The question here concerns GeSnSe4 (P2/m): for what biaxial strain in the (100) plane is its mean nearest-neighbour distance equal to 2.6036 Å, within 0.0030 Å? I address it with PBE+D3(BJ), as implemented in GPAW. Calculations are available only at the following settings: -3, -1.5, 0, +1.5 and +3 %.

The first run, at +1.5 %, gives 2.6379 Å. The search has so far produced a value that is too high. As stretching a crystal usually moves its atoms apart, the setting to try next is 0 %. Its result is 2.6199 Å. The straight line through the previous two results meets the target near −1.4 %. I chose −1.5 % as the closest setting and obtained 2.6038 Å. With this result inside the tolerance, no further runs are needed. The search took three runs.